The question is which of 11 films that contain titanium has an electron affinity of 2.9 eV, to within 0.2 eV. We answer it with PBEsol calculations in SIESTA 5.4.2, one candidate at a time. Before these calculations, the crystal structures are relaxed with PBE. The following table gives the band gap of each candidate as obtained in earlier calculations.

```
candidate,crystal structure,film,band gap (eV)
ZrTiO4(100),C2/m,5.1 Å,2.22
TiSi2O6(001),C2/c,5.0 Å,0.55
Sr2TiSnO6(100),I4/m,5.6 Å,3.00
TiSiO4(010),Cmmm,12.7 Å,1.06
ZrTiS4(010),P2_1/m,7.5 Å,1.05
Sr2ZrTiO6(100),I4/m,8.5 Å,2.81
SrCaTi2O6(100),I-42m,8.2 Å,2.38
TiC(110),zinc blende,6.7 Å,0.33
TiO2(010),Pbca,13.9 Å,2.19
Sc2TiSiO7(010),Cm,8.8 Å,3.79
HfTiS4(010),Pc,17.9 Å,0.44
```

For films that contain titanium, earlier results link a larger band gap to a smaller electron affinity in most cases, which directs the search. A first calculation for ZrTiO4(100) gives 3.5 eV. Since the result is too high, the next candidate has a larger band gap. For Sr2ZrTiO6(100) (2.81 eV), we obtain 2.9 eV. This crystal is the one sought, and the search ends.